Using VASP and PBEsol, the band gap is calculated for candidates from a set of 11 crystals of space group P4/mmm that contain chlorine, one at a time, until a value within 0.20 eV of 1.83 eV is found.

The candidates and their formation energy, as obtained in earlier calculations:

| candidate | formation energy (eV/atom) |
|---|---|
| NaLiCl2 | -1.8187 |
| Rb2ScAgCl6 | -1.7807 |
| RbZr2PCl6 | -1.0483 |
| RbHf2PCl6 | -0.9605 |
| K2GeSnCl6 | -1.3309 |
| Rb2ClF | -2.2331 |
| K2ClF | -2.2519 |
| Na4BrCl3 | -1.6565 |
| Rb5PCl2 | -0.9594 |
| CsRbPb2Cl6 | -1.5105 |
| BaSrCl4 | -2.5728 |

Earlier results for crystals of space group P4/mmm that contain chlorine show that those with a higher formation energy mostly have a smaller band gap. This guides the choice of candidates. Run 1, K2ClF: 5.09 eV. To lower the result, CsRbPb2Cl6 is chosen, whose formation energy is higher (-1.5105 eV/atom). Its value is 1.83 eV. With 1.83 eV, CsRbPb2Cl6 fulfils the condition, and the search ends after two runs.